In this example we search for a value of the strain along [100] under uniaxial stress. At that value, the volume per atom of AlIn2Cu3O6 (C2/m) should be 12.999 Å³, give or take 0.004 Å³. We use optB88-vdW in SIESTA for every run. Only the following settings can be chosen for a run: -1, 0, +1 and +2 %.

The first run is at -1 %. It gives 12.966 Å³.

The current value is too low. Here the physics helps, since stretching a crystal usually gives it more volume. The next setting is therefore +1 %. It gives 13.025 Å³.

From the last two runs, a linear estimate gives about +0.1 %. The nearest available setting is 0 %. It yields 12.996 Å³.

That is what we wanted. The target of 12.999 Å³ is reached within the tolerance, and the search ends after three runs.

Let us gather all the runs in one place. The table below shows them in the order they were made.

| strain (%) | volume per atom (Å³) |
|---|---|
| -1 | 12.966 |
| 1 | 13.025 |
| 0 | 12.996 |